**Selecting among films that contain oxygen by ionisation energy**

The aim is a crystal among 10 films that contain oxygen whose ionisation energy is 7.313 eV, within 0.200 eV. The ionisation energy is obtained with HISS in the unnamed plane-wave code for one candidate after another. Geometries were taken from a prior relaxation with r2SCAN. The table lists the band gap of each candidate from earlier calculations.

| candidate | crystal structure | film | band gap (eV) |
|---|---|---|---|
| BiVO4(101) | I4_1/a | 9.3 Å | 4.432 |
| V2O5(100) | Pmmn | 7.1 Å | 4.178 |
| NiAsO4(110) | I4_1md | 13.2 Å | 2.006 |
| Ba3IrO6(010) | C2/m | 6.0 Å | 2.806 |
| BaSrCa2Sb2O(100) | I4mm | 9.6 Å | 0.705 |
| AuO(110) | P2_1/c | 10.9 Å | 0.732 |
| SiO2(101) | P4_12_12 | 12.3 Å | 8.518 |
| Sr2FeO3(010) | Immm | 7.6 Å | 2.743 |
| Mg4NiO5(100) | C2/m | 12.8 Å | 0.985 |
| Cu2O(311) | Pn-3m | 6.4 Å | 2.381 |

Among films that contain oxygen, a larger band gap has mostly gone with a higher ionisation energy in earlier results. The search uses this to pick the next candidate.

1. BaSrCa2Sb2O(100) comes first and gives an ionisation energy of 2.796 eV.
2. With the value too low, the next candidate is BiVO4(101), with a larger band gap (4.432 eV). It yields 7.429 eV.

The crystal matches the target of 7.313 eV. The search ends after two runs.